Ionisation energy of Si3Sn (Fmm2) as a function of thickness of a hydrogen-capped film with (010) faces

For Si3Sn (Fmm2), the thickness of a hydrogen-capped film with (010) faces is to be found at which the ionisation energy equals 4.34 eV to within 0.03 eV. The question is answered by calculations with PBEsol, using VASP 6.6.1. No settings other than 4.8, 9.6, 14.4 and 19.2 Å were considered in the calculations.

The value obtained in the first run, at 19.2 Å, is 4.27 eV.

A value that was too low was obtained in the first run, which used one of the two extreme settings. The remaining candidates all lay on one side, and 14.4 Å was taken next. The result was 4.34 eV. The target 4.34 eV is thereby reached within the tolerance, and no further runs were made.